For ZrHfTiPb3O9 (P3m1), the question is which biaxial strain in the (0001) plane gives a density of 8.255 g/cm³ within 0.020 g/cm³. It is answered with revPBE calculations, run in SIESTA. The choice is limited to -1, 0, +1 and +2 %, since these are the only settings at which runs can be made.

Starting at +2 %, the calculation gives 8.133 g/cm³. Here the value is too low, and stretching a crystal usually lowers its density. This points to 0 % as the next setting, which yields 8.360 g/cm³.

Following a straight line through the last two runs, the target lies near +0.9 %. The next run uses +1 %, the nearest setting, and gives 8.246 g/cm³. The target, 8.255 g/cm³, is reached within the tolerance, so the search ends.